The search for a specified band gap among crystals that contain indium

Among 11 crystals that contain indium, we seek one with a band gap of 0.264 eV (within 0.020 eV). Candidates are calculated singly, with PBEsol+D3 in GPAW, until one meets this. The calculations use structures that had previously been relaxed with PBE+D3(BJ). The table below gives the mean atomic mass of each candidate, which is known in advance.

```
candidate   structure  mean atomic mass (u)
InAuAsBr         P3m1                 116.7
GaInS2            R3m                  62.2
InBi2SbTe6         Cm                 142.0
In2SeS             Cm                  85.2
InAuAsCl         P3m1                 105.5
In2SeS          P-6m2                  85.2
GaInSe2          P3m1                  85.6
InSb3Te5Se         Cm                 119.7
In4Se3S          P3m1                  91.0
InAuAsI          P3m1                 128.4
InSe              R3m                  96.9
```

The choice is guided by earlier results for crystals that contain indium, in which those with a higher mean atomic mass mostly have a smaller band gap. First, GaInS2 is calculated, giving 0.837 eV. Since the value exceeds the target, the next candidate should have a higher mean atomic mass. This is InAuAsBr, at 116.7 u, which yields 0.000 eV. Assuming a straight line through the last two results gives an estimated mean atomic mass of 99.5 u. Of the candidates still open, InSe, with 96.9 u, is closest. It gives 0.202 eV. The last two results, taken on a straight line, point to a mean atomic mass of about 90.8 u. We therefore take In4Se3S, whose mean atomic mass of 91.0 u is nearest, and obtain 0.275 eV. This crystal meets the requirement, and the search is complete.